# A search among crystals of four elements for a chosen formation energy

Which of 15 crystals of four elements has a formation energy of −1.5005 eV/atom, within 0.1000 eV/atom? To find out, the formation energy is calculated with LDA in VASP for one candidate at a time. Before the search begins, the mean atomic mass is known for all candidates. The values are listed below.

\begin{tabular}{lr}
\hline
candidate & mean atomic mass (u) \\
\hline
Pd2Pt2Si3Ge (Pm) & 94.99 \\
Cd3BiAs2P (P-6m2) & 103.86 \\
TiMn2AuO4 (Pmmm) & 52.34 \\
Al4Ni8Bi3Sb (Cm) & 82.89 \\
GaGeBiS4 (I-4m2) & 68.51 \\
BiPTe2Se (R3m) & 114.83 \\
Sc2AlGaO6 (Cm) & 28.26 \\
Sr2ZrHfO6 (P4/mmm) & 54.09 \\
Cd3BiAs2N (P-6m2) & 101.44 \\
Cd2HgSeS2 (Cm) & 94.75 \\
YFeAsO (P4/nmm) & 58.92 \\
Ti2SnPb3O9 (Cmmm) & 65.34 \\
LiLaP2O7 (I-4m2) & 29.07 \\
HfTi2CN2 (P-3m1) & 52.37 \\
InAuPdSb (F-43m) & 134.99 \\
\hline
\end{tabular}

The search is guided by a trend seen in earlier results for crystals of four elements, namely that those with a higher mean atomic mass mostly also have a higher formation energy.

Our first calculation is for Cd2HgSeS2, and the result is −0.4879 eV/atom. Too high. Following the rule of thumb, we move to a lower mean atomic mass and calculate GaGeBiS4 (68.51 u), which gives −0.3266 eV/atom. With GaGeBiS4 the value moves away from the target, which shows that the mean atomic mass is not the only factor. We carry on with the search. We are above the target, so a crystal with a lower mean atomic mass comes next. For TiMn2AuO4, with 52.34 u, the value is −1.4945 eV/atom. Since the result falls within the tolerance, the search ends with this crystal.